### Finding the pressure at which FeRuBi2O6 (C2/m) attains a chosen mean nearest-neighbour distance

This section concerns the pressure needed for the mean nearest-neighbour distance of FeRuBi2O6 (C2/m) to reach 2.0169 Å, within a tolerance of 0.0006 Å. I ran r2SCAN calculations in VASP at successive settings. Calculations can be carried out only at the following settings: 0, 1.5, 3 and 4.5 GPa.

I began at 0 GPa and obtained 2.0294 Å. The value obtained so far was too high. Since pressure usually brings the atoms closer together, I chose 1.5 GPa as the next setting, which gave 2.0247 Å. A linear estimate from the last two runs places the target near 4.0 GPa. I therefore ran at 4.5 GPa, the closest setting available, and obtained 2.0166 Å. This is close enough to 2.0169 Å to fall within the tolerance, so no further runs were needed.